### Finding the strain along [1-100] under uniaxial stress at which MoN (P6_3/mmc) has a given density

We want the density of MoN (P6_3/mmc) to be 9.02 g/cm³, within 0.01 g/cm³. The question is which strain along [1-100] under uniaxial stress gives this. Calculations with r2SCAN+SOC in the unnamed plane-wave code answer it. Only the following settings can be computed: 0, +0.8, +1.6 and +2.4 %.

The first setting is 0 %. The value there is 9.14 g/cm³. We have a value that is too high. It is known that stretching a crystal usually lowers its density. This points to +0.8 % as the next setting. That run gives 9.10 g/cm³.

By a linear estimate, the target is reached at about +2.40 %. We take +2.4 %, the nearest setting. The run gives 9.02 g/cm³. This is within the tolerance, so the search ends.